The search seeks, among 8 crystals that contain lutetium, one with a band gap of 2.049 eV to within 0.100 eV, calculating each candidate in turn with PBEsol in PySCF. The crystal structures were relaxed beforehand with PBE.

The mean atomic mass of each candidate is already known:

\begin{tabular}{lrr}
\hline
candidate & structure & mean atomic mass (u) \\
\hline
ErLu & WC type & 171 \\
LuGaGe & P-6m2 & 106 \\
LuNbO4 & P-4m2 & 55 \\
K3LuI6 & Fm-3m & 105 \\
LuMn2Sb2 & P-3m1 & 106 \\
LuTiSi & P4/nmm & 84 \\
La2LuYO6 & P3m1 & 64 \\
LuScAl2O6 & P-3m1 & 37 \\
\hline
\end{tabular}

For crystals that contain lutetium, earlier results indicate that the band gap mostly falls as the mean atomic mass rises: a higher mean atomic mass usually means a smaller band gap. This informs the selection.

Starting with LuMn2Sb2, the result is 0.000 eV. To raise the result, LuNbO4, with a lower mean atomic mass of 55 u, is calculated next: 1.266 eV. Since the value is too low, LuScAl2O6 follows, with its lower mean atomic mass of 37 u. The result is 3.631 eV. No untried candidate has a mean atomic mass between 37 u and 55 u, the interval in which the sought crystal is expected to lie according to the results so far and the rule guiding the search. The search therefore closed with LuNbO4 as the closest case, at 1.266 eV.